This search looks for the pressure that brings the mean nearest-neighbour distance of La2MgTiO6 (P2_1/c) to 2.0436 Å, to within 0.0020 Å, using PBE in Quantum ESPRESSO. Because runs can only be performed at 0, 3, 6, 9 and 12 GPa, the question comes down to choosing among these settings.

At 3 GPa, the opening run comes out at 2.0651 Å.

It is known that pressure usually brings the atoms closer together. Since the value found so far is too high, the search shifts accordingly to 6 GPa, where the result is 2.0544 Å.

A linear estimate from the last two runs points to roughly 9.0 GPa, so the next run uses the nearest available setting, 9 GPa, and yields 2.0445 Å.

The result sits close enough to the target to count as a hit, and the search finishes after three runs.

For reference, all of these runs are collected here in the sequence in which they were made.

| pressure (GPa) | mean nearest-neighbour distance (Å) |
|---|---|
| 3 | 2.0651 |
| 6 | 2.0544 |
| 9 | 2.0445 |